Among 9 crystals that contain aluminium, we searched for one with a Debye temperature of 325.5 K, within 10.0 K, calculating one candidate at a time with SevenNet at the SevenNet-l3i5 level.

Earlier calculations provide the mean nearest-neighbour distance for every candidate, as summarized below.

| candidate | mean nearest-neighbour distance (Å) |
|---|---|
| Al2In3As3P2 (Cm) | 2.4781 |
| Ta2Al3Rh (P6_3/mmc) | 2.6367 |
| Al5CuPt (Cm) | 2.5933 |
| Al7Co4NiPt2 (Pm) | 2.4719 |
| AlCo4Ge (P-6m2) | 2.3684 |
| Al2In2Sb3P (Pmm2) | 2.6192 |
| Y2ScAlO6 (P-6m2) | 2.0300 |
| ScAlGa2N4 (Cm) | 2.0778 |
| AlCoCu2 (Cmmm) | 2.5108 |

The choice among the candidates is guided by earlier results for crystals that contain aluminium, in which a larger mean nearest-neighbour distance mostly came with a lower Debye temperature.

1. A first calculation for Al7Co4NiPt2 gives 347.6 K.
2. The value lies above the target, and the next candidate, AlCoCu2, has a larger mean nearest-neighbour distance of 2.5108 Å. It yields 398.5 K.
3. The value for AlCoCu2 departs further from the target, against the expected trend, so the mean nearest-neighbour distance is evidently not the only factor. As the result is too high, Ta2Al3Rh was taken next because of its larger mean nearest-neighbour distance, 2.6367 Å, and it gives 330.9 K.

With this result, the search has found the crystal it was looking for, after three runs.